Screening crystals that contain aluminium for a target maximum zone-centre phonon frequency without LO shift

We look among 12 crystals that contain aluminium for one with a maximum zone-centre phonon frequency without LO shift of 362 cm⁻¹, within 20 cm⁻¹. The candidates are calculated one after the other with PBE, using SIESTA. Previous calculations provide the mean nearest-neighbour distance of each candidate, and the table below gathers them together.

| candidate | mean nearest-neighbour distance (Å) |
|---|---|
| NbAlW (P-6m2) | 2.6957 |
| Al2CdCu (P-3m1) | 2.5375 |
| CaAlSi (P-6m2) | 2.7130 |
| YAl3 (Cu3Au type) | 3.0111 |
| MgAl2 (cubic Laves) | 2.8756 |
| NbAlCoRu (P4mm) | 2.6155 |
| AlIn2N3 (Imm2) | 2.0065 |
| AlIn2N3 (P-3m1) | 2.2338 |
| Ba2TaAlO6 (Fm-3m) | 2.1699 |
| Al4NiCu2Pt (Pmmm) | 2.5676 |
| AlInSbAs (R3m) | 2.5958 |
| AlGaPN (R3m) | 2.0603 |

Within crystals that contain aluminium, earlier calculations suggest that a larger mean nearest-neighbour distance usually comes with a lower maximum zone-centre phonon frequency without LO shift. That tendency guides which candidate is tried next.

Starting with AlGaPN, we obtain a maximum zone-centre phonon frequency without LO shift of 648 cm⁻¹. The result is above the target. We therefore move to a larger mean nearest-neighbour distance and take NbAlCoRu (2.6155 Å), which gives 370 cm⁻¹. That matches the target, 362 cm⁻¹, and the search ends here.